**Matching a target elastic constant C44 among crystals of space group R-3m that contain nitrogen**

Calculations with PET-MAD-S 1.6, run in UPET, are made one candidate at a time to find which of 11 crystals of space group R-3m that contain nitrogen reaches an elastic constant C44 of 25.82 GPa, within 5.00 GPa.

The table lists the formation energy of each candidate, taken from earlier calculations.

| candidate | formation energy (eV/atom) |
|---|---|
| GaAlN2 | -0.835 |
| HfZnN2 | -1.138 |
| ZnCdC2N4 | -0.096 |
| Li2Pt3SN8 | 0.659 |
| Sc2Nb2CN3 | -1.338 |
| Zr3HfN4 | -1.966 |
| Hf5SiN8 | -1.631 |
| Ti5SiN8 | -1.467 |
| Li7Au2N3 | -0.398 |
| Zr5SiN8 | -1.541 |
| ScAl2InN4 | -1.188 |

Among crystals of space group R-3m that contain nitrogen, a higher formation energy mostly goes with a lower elastic constant C44, according to earlier results. The search uses this to choose the next candidate.

The first candidate is Ti5SiN8, and its elastic constant C44 comes out as 81.78 GPa.

The result lies above the target. The next candidate therefore has a higher formation energy: GaAlN2, at -0.835 eV/atom, which gives 147.09 GPa.

Against expectation, GaAlN2 gives a value further from the target, so the formation energy is only part of the picture. The search continues. To bring the value down, the search moves to a higher formation energy. With -0.096 eV/atom, ZnCdC2N4 is chosen, and it gives 22.90 GPa.

This is the crystal that was sought, and no further candidates need to be checked.